For ZnCd3Se4 (P3m1), which biaxial strain in the (0001) plane brings the density to 5.439 g/cm³, give or take 0.007 g/cm³? We find out by running PBE in SIESTA. Keep in mind that the runs are limited to -2.25, -1.5, -0.75 and 0 %.

Starting at 0 %, we obtain 5.347 g/cm³. The current value is too low. From physics, stretching a crystal usually lowers its density, so the search moves on to -0.75 %. The result is 5.394 g/cm³.

Drawing a straight line through the last two results, we expect the target at about -1.47 %. At -1.5 %, the nearest setting we can use, the result is 5.441 g/cm³. This is within the tolerance, and no further runs are needed.